Target: a lattice parameter a of 4.263 Å for SiSn (P-6m2), within 0.060 Å. Setting varied: share of Sn replaced by C. Method: r2SCAN in VASP. Keep in mind that the calculations are available at 0, 33.3, 66.7, 83.3 and 100 % and at no other settings.

We start at 100 %. This gives 3.070 Å. Starting from an extreme setting, the first result was too low. Settings on that side are exhausted by definition, so we move inward to 83.3 %. The result there is 3.255 Å. The last step went the right way but not far enough. Going further, to 66.7 %, gives 3.441 Å. The direction was right, but the step was too short. The next run, further on at 33.3 %, gives 3.826 Å. Since the last step moved toward the target without reaching it, we go further, to 0 %, and obtain 4.231 Å. That meets the target within the tolerance, which ends the search after five runs.